# The strain along [1-100] under uniaxial stress needed for a chosen band gap in Al4C3 (R-3m)

For Al4C3 (R-3m), which strain along [1-100] under uniaxial stress brings the band gap to 2.172 eV, within 0.030 eV? We calculate it with HSE06, using Quantum ESPRESSO. We used structures already relaxed with r2SCAN and did not relax them again. Any run has to use one of -4.5, -3, -1.5 and 0 %. Settings in between are not available.

Starting from −4.5 %, we obtain 1.509 eV. The first run used a setting at the end of the range. Its result was too low. Only settings on one side remain. The next run uses −1.5 %. It gives 1.981 eV.

Fit a straight line to the last two results and the target lands at roughly −0.3 %. At 0 %, the nearest setting, we get 2.164 eV. That lands within the tolerance around the target 2.172 eV, and we stop.

The following table puts the runs described above side by side, in the sequence they were made.

\begin{tabular}{lr}
\hline
strain (\%) & band gap (eV) \\
\hline
-4.5 & 1.509 \\
-1.5 & 1.981 \\
0 & 2.164 \\
\hline
\end{tabular}